Among 11 indium-doped crystals, one with a change in volume per atom of 1.4 %, within 0.2 %, is sought. Calculations use MACE-MPA-0 in MACE, one candidate per run.

For each candidate, the distance to the site's neighbours is available from earlier calculations. The values are as follows.

```
candidate,crystal structure,defect,mean distance to neighbours (Å)
HgTe,P3_121,"In-doped, cell of 24 atoms",2.851
Al5AgWMo,P4/mmm,"In-doped, cell of 32 atoms",2.803
Mg3CdTe3Se,Pmm2,"In-doped, cell of 32 atoms",2.877
La2SiO5,P2_1/c,"In-doped, cell of 32 atoms",2.048
SiGeO4,I-4,"In-doped, +2.25% biaxial strain in the (001) plane, cell of 24 atoms",2.045
WMoN2,P3m1,"In-doped, cell of 36 atoms",2.328
BaSn3S4,Pm,"In-doped, cell of 32 atoms",2.670
Si2Ge,Cm,"In-doped, cell of 24 atoms",2.562
AlAgO2,R-3m,"In-doped, cell of 28 atoms",2.160
MgZnCdS3,P3m1,"In-doped, cell of 36 atoms",2.495
Ir3RuO8,Cmmm,"In-doped, cell of 24 atoms",2.136
```

Earlier results for indium-doped crystals show that those with a larger distance to the site's neighbours mostly have a smaller change in volume per atom. This guides the choice of the next candidate. In-doped Mg3CdTe3Se is calculated first and gives 0.6 %. The result is below target. Next is In-doped BaSn3S4, with a smaller distance to the site's neighbours of 2.670 Å, giving −0.6 %. In-doped BaSn3S4 does not follow the rule of thumb. Its result moved away from the target, so distance to the site's neighbours alone does not decide. To raise the value, In-doped WMoN2 (distance to the site's neighbours 2.328 Å, so smaller) is tried: 1.5 %. The result lies within the tolerance, so the search stops at this crystal.